Finding a crystal with a wanted volume per atom among crystals that contain arsenic

Using the unnamed code with PBE, the volume per atom is calculated for one candidate at a time, to find which of 11 crystals that contain arsenic has a value of 12.131 Å³, within 0.500 Å³.

Before the search starts, the mean atomic mass of each candidate is known. The values are given below.

```
candidate          mean atomic mass (u)
AgAsO3 (C2/c)                      46.2
Al6As3P2N (P31m)                   38.6
Al7As6P (R3m)                      47.8
Al5GaAs6 (C2/m)                    54.5
BAsO4 (I-4)                        25.0
Ga2InAs2N (P3m1)                   69.7
BaMnPbAs (Imm2)                   118.6
Mg6BiSbAs2 (Aem2)                  62.6
Al5AsP4 (Imm2)                     33.4
Ge3Sn3As8 (R-3m)                   83.8
GaAlAs2 (Cm)                       61.6
```

The choice of candidates was guided by a trend seen in earlier results for crystals that contain arsenic: those with a higher mean atomic mass mostly have a larger volume per atom.

The first calculation is for Mg6BiSbAs2 and gives 27.316 Å³. The value is too high. The next choice is therefore BAsO4, which has a lower mean atomic mass of 25.0 u, and its result is 11.982 Å³. The result is within the tolerance, which means this crystal is the answer, found after two runs.